# Setting the minimum direct gap of Sc2AlInN4 (P2/m) by adjusting the biaxial strain in the (010) plane

Aim: find the biaxial strain in the (010) plane at which Sc2AlInN4 (P2/m) has a minimum direct gap of 1.32 eV, within 0.01 eV, using LDA (VWN) in FLEUR. Structures come from an earlier relaxation with PBE. Settings are limited to -3, -2, -1 and 0 %.

At 0 %, the first run gives 1.42 eV.
Because the first run already sits at the end of the available range and its result is too high, the search continues on the one remaining side with -1 %, which yields 1.40 eV.
Right direction, not far enough. Next is -3 %, which gives 1.32 eV.
That is close enough to the target of 1.32 eV, and the search stops after three runs.